Target defect formation energy: a search over point defects in crystals that contain nitrogen

We search 9 point defects in crystals that contain nitrogen for a defect formation energy of 10.1 eV, within 0.5 eV. Each candidate is calculated in turn with LDA in CP2K 2026.2.

Earlier calculations give the outward shift of the neighbours for each candidate. These values are listed below.

| candidate | crystal structure | defect | mean outward shift of neighbours (Å) |
|---|---|---|---|
| BN | I-4m2 | B-on-N antisite, −2% biaxial strain in the (001) plane, cell of 32 atoms | 0.093 |
| Ti2BrN2Cl | R3m | Ti vacancy (site 2 of 2), cell of 23 atoms | 0.140 |
| Ti5CN4 | C2/m | N vacancy (site 1 of 2), cell of 29 atoms | 0.085 |
| ZrSi2Ge2SnN8 | Pm | Si-on-Ge antisite (site 2 of 2), cell of 28 atoms | −0.072 |
| SiGe5N8 | I-4 | Si-on-Ge antisite (site 1 of 2), cell of 28 atoms | −0.081 |
| Sc3AlN4 | P-43m | Al-on-Sc antisite, cell of 32 atoms | −0.137 |
| In3AsPN | P3m1 | P vacancy, cell of 23 atoms | −0.285 |
| ScAlN2 | R-3m | Sc vacancy, +2% biaxial strain in the (0001) plane, cell of 31 atoms | 0.107 |
| Al3Ga3PN5 | P3m1 | N vacancy (site 5 of 5), cell of 35 atoms | −0.093 |

For point defects in crystals that contain nitrogen, a larger outward shift of the neighbours mostly goes with a higher defect formation energy. The choice of candidate follows this.

1. The Ti vacancy in Ti2BrN2Cl is calculated first. The defect formation energy is 10.8 eV.
2. Too high. Next is the Sc vacancy in ScAlN2, whose outward shift of the neighbours is smaller at 0.107 Å. The result is 9.8 eV.

That is within the tolerance, so this crystal is the one sought. The search took two runs.